Using rev-vdW-DF2 in CP2K, we calculate the change in volume per atom of 11 point defects in crystals that contain selenium one by one until one reaches 0.52 % within 0.08 %.

Known distance to the site's neighbours of the candidates, from earlier calculations:

```
candidate    crystal structure                                                              defect  mean distance to neighbours (Å)
TaSe2                 P6_3/mmc                                          Nb-doped, cell of 24 atoms                           2.6266
W2TeSe2S                  P3m1                                                               25% P                           2.4018
NbMoSe4                  P-6m2                                          Ta-doped, cell of 24 atoms                           2.5944
HfSn4Se10                P-3m1                                                            8.33% Bi                           2.8991
W4SeS7                      Pm                                                             7.14% P                           2.4288
TaMoSe4                  P-6m2                                          Nb-doped, cell of 24 atoms                           2.6065
Nb2Mo2Se3S5               P3m1                                                            11.1% Sb                           2.9939
ReMoSeS3                    Pm                                                            16.7% Cl                           2.7528
ZrSnSe3S                  P3m1  Br-doped, −1% biaxial strain in the (0001) plane, cell of 24 atoms                           2.8181
NbMoSeS3                  P3m1                                           P-doped, cell of 24 atoms                           2.4427
TiWSe4                   P-6m2                                          Nb-doped, cell of 24 atoms                           2.6115
```

In earlier results for point defects in crystals that contain selenium, the change in volume per atom is mostly larger where the distance to the site's neighbours is larger. This is used to pick candidates.

1. Run 1, W2TeSe2S with 25% P: -1.57 %.
2. The value falls short, so we choose a larger distance to the site's neighbours. HfSn4Se10 with 8.33% Bi, with 2.8991 Å, gives 0.34 %.
3. A linear estimate from the last two results places the target near a distance to the site's neighbours of 2.9460 Å. The closest remaining candidate is Nb2Mo2Se3S5 with 11.1% Sb, at 2.9939 Å, which gives 0.54 %.

This is the crystal that was looked for, and the search ends.